**Selection by shear modulus within a set of crystals of three elements**

Which of the 14 crystals of three elements has a shear modulus of 105.15 GPa, within 4.00 GPa? To answer this, candidates were calculated one after another with PET-OMat-S+D3(BJ) in UPET 0.3.1.

For reference, the previously calculated volume per atom of each candidate is given in the table.

```
candidate	volume per atom (Å³)
CdPbI4 (P3m1)	38.36
Ga4SeS3 (P-6m2)	22.25
Ga3In5S8 (Cm)	24.24
Mg3HgSe4 (Pm)	26.74
In5As3P2 (C2)	27.32
HgCdSe2 (P3m1)	29.15
Sb4Te5Se (C2/m)	30.82
Y2Sc3N5 (I4/mmm)	12.58
PbBi6Se10 (R-3m)	28.34
Zn8Te7Se (Pmm2)	27.48
RbMnF3 (cubic perovskite)	15.72
HfTiCl8 (P2)	26.17
GaIn2N3 (Immm)	11.74
MgCdCl4 (P2/m)	23.74
```

Earlier data for crystals of three elements suggest that the volume per atom and the shear modulus vary in opposite directions: where the volume per atom is larger, the shear modulus is mostly lower. The choice of candidates followed this pattern. The first candidate, MgCdCl4, gave a shear modulus of 10.13 GPa. The result lies below the target. The next candidate, GaIn2N3, has a smaller volume per atom (11.74 Å³) and gave 104.64 GPa. This crystal thus satisfies the target of 105.15 GPa and concludes the search.